Elastic constant C11 across crystals of space group R3m: search for a target value

Using SIESTA with LDA, candidates from 16 crystals of space group R3m are calculated one by one until one has an elastic constant C11 of 83 GPa within 6 GPa. Listed below is the mean nearest-neighbour distance for each candidate, taken from earlier calculations.

| candidate | mean nearest-neighbour distance (Å) |
|---|---|
| MoS2 | 2.390 |
| Zr2BrN2Cl | 2.340 |
| Mg2AsBr | 2.555 |
| Sc2Te2Se | 2.747 |
| In4TeSe2S | 2.660 |
| AlSbP2 | 2.416 |
| BiSbTe3 | 3.057 |
| NbS2 | 2.451 |
| ReSeS | 2.431 |
| BiSbSe3 | 2.870 |
| TaS2 | 2.445 |
| GaInSb2 | 2.682 |
| Al2AsP | 2.385 |
| Zn2BiBr | 2.639 |
| Ga4TeSe2S | 2.448 |
| Al4TeSe2S | 2.468 |

The choice is guided by earlier results for crystals of space group R3m: where the mean nearest-neighbour distance is larger, the elastic constant C11 is mostly lower.

A first calculation, for AlSbP2, returns 91 GPa.

Since the result exceeds the target, TaS2 follows, with a larger mean nearest-neighbour distance of 2.445 Å, and yields 218 GPa.

This time the rule fails: TaS2 moves away from the target, so more than mean nearest-neighbour distance is at play. The search proceeds. With the value too high, BiSbSe3 is tried next for its larger mean nearest-neighbour distance of 2.870 Å. Result: 103 GPa.

Too high. Turning to a larger mean nearest-neighbour distance, the next candidate is BiSbTe3 (3.057 Å), which gives 89 GPa.

This is the crystal that was looked for. It meets 83 GPa, and the search needed four runs.